PbS (rock salt): setting volume per atom by strain along [001] under uniaxial stress

At which strain along [001] under uniaxial stress does PbS (rock salt) reach a volume per atom of 26.791 Å³, within 0.040 Å³? Runs with PET-OMat-S in UPET 0.3.1 answer this. The available settings are -1.2, 0, +1.2 and +2.4 %, and no others can be run.

Run 1: +2.4 %, result 27.564 Å³. As stretching a crystal usually gives it more volume, a value that is too high calls for a step toward 0 %. That run gives 27.043 Å³. The last two runs put the target at about -1.2 % on a straight line. The closest setting, -1.2 %, gives 26.779 Å³. This is within tolerance of the target, so the search ends.